At which biaxial strain in the (11-20) plane does the density of states near the Fermi level of FeNiGe (P6_3/mmc) reach 0.77 states/eV per atom, within 0.01 states/eV per atom? I ran PBE calculations in VASP to find out. The settings we could run are 0, +0.8, +1.6 and +2.4 %. Nothing in between was computed.

First run at 0 %: 1.03 states/eV per atom.

First run: an extreme setting, and the value is too high. There is nothing further out in that direction, so the search moves the other way. +0.8 % gives 0.90 states/eV per atom.

Drawing a straight line through the last two results puts the target near +1.60 %. I ran the nearest setting, +1.6 %, and got 0.82 states/eV per atom.

A linear estimate gives about +2.10 %. The closest available setting is +2.4 %, with 0.77 states/eV per atom.

With 0.77 states/eV per atom at +2.4 %, the target is met. The search took four runs in all.